**Setting strain along [0001] under uniaxial stress to reach a given Fermi velocity in PtSe2 (CdI2 type)**

Target: Fermi velocity of PtSe2 (CdI2 type) at 4.697 ×10⁵ m/s ± 0.020 ×10⁵ m/s. Variable: strain along [0001] under uniaxial stress. Method LDA, program FLEUR. Input structures: relaxed with PBE+D3(BJ). Runs are available only at -2, -1, 0, +1 and +2 %.

First run at 0 % gives 4.819 ×10⁵ m/s. Too high. One run does not show the direction, so a second run at -2 %: 5.009 ×10⁵ m/s. A line through the last two results gives about +1.3 %. Nearest setting is +1 %, result 4.703 ×10⁵ m/s. This is within the tolerance around the target of 4.697 ×10⁵ m/s, so the search ends here after three runs.